Finding the pressure at which TcN (Pm-3m) reaches a target density

At which pressure does the density of TcN (Pm-3m) reach 8.50 g/cm³, within 0.01 g/cm³? Runs with PBE in Quantum ESPRESSO 7.5 answer this. The choice is limited to 0, 1.5, 3 and 6 GPa, since calculations are possible at these settings and at no others.

At 0 GPa, the first calculation gives 8.46 g/cm³.

It is known that pressure raises the density. Because the current value is too low, the next run used 1.5 GPa and obtained 8.50 g/cm³.

Since the result is within the tolerance, the search ends.